## Determining the pressure that yields a target effective hole mass in FeS2 (Pnnm)

The aim is to determine the pressure at which the effective hole mass of FeS2 (Pnnm) reaches 0.615 mₑ to within 0.008 mₑ. The question is addressed through calculations with PBEsol in VASP 6.6.1. Runs were possible at 0, 5, 10 and 15 GPa only, and the discussion below is confined to these settings.

The search begins at 0 GPa, where the result is 0.762 mₑ. An extreme setting was chosen for the first run, and the result exceeds the target. Consequently the search is confined to one side of the range. The next run, at 5 GPa, returns 0.703 mₑ. Since the direction was correct but the step too small, the search proceeds further, to 10 GPa, where the value is 0.649 mₑ. A straight line through the last two results reaches the target at about 13.1 GPa. The nearest available setting is 15 GPa, which gives 0.610 mₑ. The result agrees with the target of 0.615 mₑ to within the tolerance, so no further runs are required.

In summary, the complete sequence of runs is set out in the following table.

| pressure (GPa) | hole mass (mₑ) |
|---|---|
| 0 | 0.762 |
| 5 | 0.703 |
| 10 | 0.649 |
| 15 | 0.610 |